A numerical search through crystals that contain indium for a wanted band gap

Which of 13 crystals that contain indium has a band gap of 0.450 eV, within 0.050 eV? I calculate the band gap candidate by candidate with PBE in CP2K. Before these calculations, I had relaxed the crystal structures with PBEsol.

The table lists the known mean atomic mass of each candidate.

```
candidate             mean atomic mass (u)
ScInCu2O4 (P312)                     43.86
AlGaIn4Sb2As4 (P3m1)                 91.60
Al3InC2O2 (P3m1)                     31.47
Sc2AlInN4 (Cm)                       35.97
YScInN3 (Cmmm)                       48.45
InCu2Au2Sn (I4mm)                   125.76
K2AlIn (F-43m)                       55.00
In5Cu3 (Pm)                          95.59
Al4InSb2As3 (R3m)                    69.10
YSc2InN4 (I-4m2)                     43.71
ScGa2InN4 (P3m1)                     44.41
ScInN2 (Pm)                          46.95
Sc2GaIn2N5 (R3m)                     45.93
```

For crystals that contain indium, earlier results show the mean atomic mass and the band gap mostly moving in opposite directions: a higher mean atomic mass, a smaller band gap. I choose the candidates with this in mind. Run 1: ScGa2InN4, with a band gap of 1.183 eV. With the result above the target, I go to a higher mean atomic mass and calculate Al4InSb2As3 (69.10 u). It gives 0.458 eV. At 0.458 eV, Al4InSb2As3 meets the target of 0.450 eV. I needed two runs.